The question is which pressure brings the lattice parameter c of H2C11OF4 (P-1) to 14.122 Å, within 0.040 Å. Calculations with HSE06+D3(BJ) in the unnamed code answer it. Runs are possible only at 0, 2, 4 and 6 GPa.

Starting at 0 GPa yields 14.705 Å. The value so far is too high. It is known that pressure usually shortens the lattice parameters. This points to 2 GPa. The run there gave 14.287 Å. The last step helped but fell short. At 4 GPa, further along, the result is 14.100 Å. The result lies within the tolerance. No further runs are needed. For an exact 14.122 Å, interpolation between runs suggests about 3.76 GPa.